### Biaxial strain in the (100) plane required for a target mean nearest-neighbour distance of Zr2HfTiO8 (Pm)

At which biaxial strain in the (100) plane does the mean nearest-neighbour distance of Zr2HfTiO8 (Pm) reach 2.0214 Å, within 0.0010 Å? Calculations with PET-OMat-S+D3(BJ) in UPET answer this. Runs can be performed at -2.25, -1.5, -0.75 and 0 % and at no other setting.

First run: 0 %, with 2.0251 Å.

So far the value is too high, and stretching a crystal usually moves its atoms apart. This points to -0.75 %, which gives 2.0183 Å.

No setting meets the tolerance. The target 2.0214 Å lies between the results for -0.75 % and 0 %, but neither is close enough. The nearest is -0.75 %, with 2.0183 Å. Linear interpolation reaches the target at about -0.41 %.